Search for a wanted work function among films with (001) faces

This memo describes a search among 8 films with (001) faces for a crystal whose work function is 4.479 eV, within 0.020 eV. Each candidate is calculated in turn with WC in SIESTA.

From earlier calculations, the mean nearest-neighbour distance is already known for each candidate. The values are as follows.

```
candidate       crystal structure                     film  mean nearest-neighbour distance (Å)
NiGe(001)                    Pnma                    8.5 Å                               2.3473
W3Mo2Si10(001)               Fmmm                   11.3 Å                               2.5463
NiCu3Pt(001)                    –  13 Å, Ni at the surface                               2.4614
NiCu2(001)                   Immm                   11.2 Å                               2.4530
SrSi2(001)                 P4_332                    9.7 Å                               2.6456
VNi2(001)                    Immm                    7.5 Å                               2.4593
Cu3AgPt(001)                    –  13 Å, Ag at the surface                               2.5621
PdSi(001)                    Pnma                    9.3 Å                               2.4292
```

Among films with (001) faces, a larger mean nearest-neighbour distance has mostly gone together with a smaller work function in earlier results, and the search uses this to choose the next candidate.

The first candidate is SrSi2(001), and its work function comes out at 3.358 eV. Since the value is too low, the next choice is PdSi(001), with a smaller mean nearest-neighbour distance of 2.4292 Å. The result is 4.650 eV. A linear estimate from the last two results places the target near a mean nearest-neighbour distance of 2.4578 Å. The closest remaining candidate is VNi2(001) (2.4593 Å), which gives 4.466 eV. That value is close enough to 4.479 eV, so this crystal is the one sought, found after three runs.